Screening crystals of space group Imm2 for a given value of minimum direct gap

Which of 14 crystals of space group Imm2 has a minimum direct gap of 3.5 eV, within 0.1 eV? The minimum direct gap is calculated with r2SCAN in GPAW, one candidate at a time. For each candidate, the volume per atom is already known from earlier calculations and is given below.

```
candidate    volume per atom (Å³)
CsRbPdBr5Cl                  32.7
Al2GaAs3                     22.9
Si2GeSnO8                     9.3
GaIn2AsP2                    24.7
Ga3In2Sb5                    31.1
YAlInN3                      12.0
SrCaZr2O6                    13.5
CaGe6N8                      13.6
Zn2Hg3Te4Se                  31.3
Al3As2N                      17.8
MgZn2Hg2S5                   22.6
Al5AsP4                      21.0
Ga2InAs3                     24.6
In5As4P                      27.8
```

Since earlier results for crystals of space group Imm2 show that those with a larger volume per atom mostly have a smaller minimum direct gap, the volume per atom of each candidate offered a guide to where its minimum direct gap would lie.

1. Starting with GaIn2AsP2, the calculation gives 1.0 eV.
2. The result is too low. Turning to a smaller volume per atom, the next candidate is YAlInN3 (12.0 Å³), which gives 1.9 eV.
3. This is below the target, and Si2GeSnO8 is chosen next for its smaller volume per atom of 9.3 Å³. It yields 3.5 eV.

The search ends here, as this crystal is the one that was looked for.